This search aims to find which of 13 phosphorus-doped crystals that contain nitrogen reaches a change in volume per atom of 5.122 %, to within 0.100 %. The calculations use PBE in VASP, one crystal after another.

Earlier calculations already provide the distance to the site's neighbours of each candidate, listed in the table below.

```
candidate  crystal structure                     defect  mean distance to neighbours (Å)
CaN2                  I4/mmm  P-doped, cell of 24 atoms                            1.611
YN                 rock salt  P-doped, cell of 32 atoms                            2.615
TaWMoN3                 P3m1  P-doped, cell of 24 atoms                            2.368
Ga5InN6                   R3  P-doped, cell of 24 atoms                            2.306
Nb3AlCN3                Pmm2  P-doped, cell of 32 atoms                            2.400
TaMoN                 P4/nmm  P-doped, cell of 24 atoms                            2.387
BN                  wurtzite  P-doped, cell of 36 atoms                            1.793
Mn3SnN                  R-3m  P-doped, cell of 30 atoms                            2.243
MoN                  WC type  P-doped, cell of 36 atoms                            2.335
ZrHfCN                   R3m  P-doped, cell of 28 atoms                            2.472
NbMoCN                  P3m1  P-doped, cell of 32 atoms                            2.361
ZrHf2CN                  R3m  P-doped, cell of 35 atoms                            2.463
Zr2CN                  P-3m1  P-doped, cell of 36 atoms                            2.487
```

The choice is guided by a trend seen in earlier results for phosphorus-doped crystals that contain nitrogen: those with a larger distance to the site's neighbours mostly have a smaller change in volume per atom.

The calculation begins with P-doped TaWMoN3 and returns 4.223 %. That is too low, so the next candidate should have a smaller distance to the site's neighbours: P-doped Mn3SnN, with 2.243 Å. It gives 4.604 %. Being too low, the result points towards a smaller distance to the site's neighbours, so P-doped BN is tried next. Its distance to the site's neighbours is 1.793 Å, and it yields 5.083 %. The result sits close enough to the target to settle the matter, and the search ends with this crystal after three runs.